## Finding the biaxial strain in the (110) plane that gives Ba2ZrSnO6 (P4/mmm) a chosen volume per atom

The volume per atom of Ba2ZrSnO6 (P4/mmm) is to be brought to 14.756 Å³, within 0.040 Å³, by choosing the biaxial strain in the (110) plane. MACE-MPA-0+D3(BJ) calculations in MACE 0.3.16 are used. Calculations are available only at 0, +1.2, +2.4 and +3.6 %.

A first calculation at +1.2 % yields 15.022 Å³.

So far the value was too high. The search moved to 0 % because stretching a crystal usually gives it more volume. This run gave 14.768 Å³.

This is within the tolerance, and the search ended.